This memo tracks a search: for SiSe2 (Ibam), what share of Se replaced by S brings the volume per atom to 23.7 Å³ within 0.2 Å³? Each run uses PBE+D3(BJ) in VASP. Keep in mind that the calculations can only be done at 0, 25, 50, 75 and 100 %.

At 0 %, the first result is 27.0 Å³. Too high at the very first setting, which was already at the edge of the range. So the search can only continue on one side, and 50 % is the next stop. It returns 25.5 Å³. The last step went the right way but not far enough, so we go further, to 100 %. It gives 23.7 Å³. Close enough to the target of 23.7 Å³, so we are done after three runs.